We search for the biaxial strain in the (0001) plane at which the minimum direct gap of Si3Ge3N8 (P-6) equals 4.379 eV within 0.030 eV, using HSE06@PBE in GPAW. The geometries are those obtained by relaxing each crystal with PBEsol. Runs can only be done at -1.6, -0.8, 0, +0.8 and +1.6 %. Nothing in between is available.

A first run at 0 % gives a value of 4.763 eV. With the value too high and no trend from one run, the next calculation at +0.8 % gives 4.583 eV.

From a linear estimate through the last two points, the target lies near +1.71 %. The closest available setting, +1.6 %, yields 4.374 eV. That is close enough to the target of 4.379 eV, so the search stops here after three runs.